Target: density of Hf2AlGa (Cmmm) equal to 10.224 g/cm³, tolerance 0.010 g/cm³. Variable: biaxial strain in the (010) plane. Method: PBE. Program: VASP. Runs are available only at the following settings: -1, 0, +1 and +2 %.

At 0 %, the calculated value is 10.114 g/cm³.

The current result is too low. It is known that stretching a crystal usually lowers its density. Accordingly, -1 % is chosen next. Result: 10.218 g/cm³.

This value lies within the tolerance around the target of 10.224 g/cm³, so the search stops here.